This section looks for the share of Hf replaced by V at which the lattice parameter a of Hf4CN (Cmmm) comes to 7.450 Å (to within 0.020 Å). The calculations use r2SCAN in VASP 6.6.1. Calculations can be run only at the following settings: 0, 6.25, 12.5 and 25 %.

A first calculation at 12.5 % yields 7.348 Å. That is too low, and one run does not show which way to go, so a second run is made at 6.25 %. It gives 7.459 Å.

Since this is close enough to 7.450 Å, the search ends at this point. If we interpolate between the runs, the value of exactly 7.450 Å corresponds to about 6.76 %.